Searching crystals of four elements for a wanted elastic constant C13

The question is which of 13 crystals of four elements reaches an elastic constant C13 of 110.7 GPa within 4.0 GPa. Each candidate gets its own PBE calculation in the unnamed code.

For reference, here is the formation energy of every candidate from earlier calculations.

```
candidate,structure,formation energy (eV/atom)
LaAgBiSb,P4/nmm,-0.694
ZnCd3Se3S,R3m,-0.649
Sr2TiSnO6,P4/mmm,-2.636
GeSnTeSe,R3m,-0.256
La2AlFeO6,R-3,-2.797
Sr3LiSbO6,R-3c,-2.370
ZnBe3Te3S,R3m,-0.459
ScAl2GaO6,R3,-2.771
KTlSnF6,P3m1,-2.487
Si2Ge3SnN8,R-3m,-0.061
KScNb2O6,P4/mmm,-2.448
HfTiSi2O8,I-4m2,-2.935
Y2ScAlN4,I4/mmm,-1.342
```

For crystals of four elements, earlier results suggest that the elastic constant C13 is mostly lower when the formation energy is higher. I pick the next candidate with this in mind.

The first run, on Sr2TiSnO6, gives 88.0 GPa. That is too low, so I take a crystal with a lower formation energy: HfTiSi2O8, with −2.935 eV/atom. It gives 149.8 GPa. Going by a straight line through the last two results, the target lies near a formation energy of −2.746 eV/atom. The closest remaining candidate is ScAl2GaO6, at −2.771 eV/atom, which gives 110.2 GPa. The result is close enough to 110.7 GPa, which makes this the crystal I was after.